## Matching a target surface energy within films with (11-20) faces

We ask which of 11 films with (11-20) faces has a surface energy of 0.5 J/m², within 0.1 J/m², and calculate the surface energy one candidate at a time with PET-OMAD-S in UPET 0.3.1. Previous calculations supply the mean nearest-neighbour distance for each candidate, listed here.

```
candidate           crystal structure    film  mean nearest-neighbour distance (Å)
CuSiAsS(11-20)                    R3m   7.5 Å                                2.217
MgTiO3(11-20)                     R-3  10.2 Å                                1.882
NiRuGe4(11-20)                   R-3m   6.1 Å                                2.423
Sn2TeSe(11-20)                   R-3m   4.3 Å                                2.798
SnGeSiC(11-20)                    R3m   3.7 Å                                2.002
AlGa2In2As5(11-20)                R3m   8.4 Å                                2.495
Zn2TeS(11-20)                     R3m   4.0 Å                                2.332
TiWC(11-20)                      P3m1   6.0 Å                                2.049
Ti2NCl(11-20)                   P-6m2   9.0 Å                                2.151
Hg2SeS(11-20)                    P3m1   4.2 Å                                2.482
MoC(11-20)                    WC type   7.3 Å                                2.091
```

Among films with (11-20) faces, a larger mean nearest-neighbour distance mostly goes with a lower surface energy, according to earlier results. The search uses this to pick the next candidate. TiWC(11-20) comes first and gives 3.6 J/m². Too high. The next candidate, Sn2TeSe(11-20), has a larger mean nearest-neighbour distance (2.798 Å) and yields 0.2 J/m². Since the value lies below the target, we choose a smaller mean nearest-neighbour distance and calculate AlGa2In2As5(11-20) (2.495 Å), which gives 0.6 J/m². This crystal meets 0.5 J/m², and the search concludes.